# The biaxial strain in the (001) plane at which ZrHfO4 (Pc) reaches the band gap I was after

Using PBEsol in the unnamed plane-wave code, I looked for the biaxial strain in the (001) plane at which the band gap of ZrHfO4 (Pc) equals 3.990 eV to within 0.006 eV. I could only run the calculations at -2.4, -1.6, -0.8 and 0 %, so the answer has to come from those settings.

The first calculation, at 0 %, comes out at 3.929 eV.

Because I had started at an extreme setting and fallen short, there was only one direction left to go. I moved to −0.8 % and obtained 3.990 eV. Since this is within the tolerance, there was no need for another run.